## Finding the biaxial strain in the (001) plane that gives CdGe2SnO7 (C2) the minimum direct gap I want

Which biaxial strain in the (001) plane brings the minimum direct gap of CdGe2SnO7 (C2) to 2.016 eV, within 0.006 eV, can be answered with LDA calculations in SIESTA 5.4.2, and that is what was done here. The calculations can only be done at -2.4, -1.6, -0.8 and 0 %, not at values in between.

Starting at 0 %, the calculation yields 1.889 eV. The first run used the setting at the very end of the range, and its result was too low, so the search continued with the settings on the only side left, beginning with -0.8 %. It gave 1.937 eV. A linear estimate from the last two results points to roughly -2.12 %. Running at -2.4 %, the nearest setting to that, gives 2.014 eV. This is close enough to the target of 2.016 eV, and the search ends after three runs.